Which of 12 crystals of 5 elements reaches a band gap of 2.26 eV, within 0.06 eV? PBEsol+D3(BJ) calculations in GPAW 26.7.0 test one candidate at a time. Structures come from an earlier relaxation with PBE.

Already known for all candidates is the mean atomic mass:

```
candidate       structure  mean atomic mass (u)
Al2GaIn2As4P           Cm                  68.4
Al3GaIn4Sb4As4        R3m                  87.3
Ca3Zn6BiAs3P2        P31m                  67.2
Cu2AuAsSe3S            Cm                  83.5
AlGa3In4Sb4As4        R3m                  92.6
AlGa2AsPN          C222_1                  47.7
Ga4In4Sb3As3P2         C2                  86.9
AlGa2In2SbAs4          Cm                  81.8
Mg2Zn2SiGeO8         Imm2                  29.1
Zn2AlGa2InO8           Cm                  38.6
Al2Ga4As3P2N           C2                  52.8
Al2In2SbAs2P           C2                  73.3
```

The choice is guided by earlier results for crystals of 5 elements: a higher mean atomic mass has mostly come with a smaller band gap.

The first candidate, AlGa3In4Sb4As4, gives 0.00 eV.

Since the result falls short of the target, the next candidate is chosen with a lower mean atomic mass. This is Mg2Zn2SiGeO8, with a mean atomic mass of 29.1 u, and its calculation yields 2.24 eV.

The result meets the target of 2.26 eV, which ends the search with this crystal.